Calculations with PBE in GPAW are used to find the share of Ge replaced by C at which SiGe (zinc blende) attains a shear modulus of 186.4 GPa, to within 6.0 GPa. Runs can be carried out at 0, 25, 75 and 100 %, and at no other setting.

At 75 %, the initial run gives 106.6 GPa. This value is too low, and a single run does not show which direction to take, so a second run is made at 0 %. It gives 55.3 GPa. Reversing the direction of the last step, the next run at 100 % gives 185.0 GPa. After three runs, the search ends at 100 %, where the value of 185.0 GPa meets the target.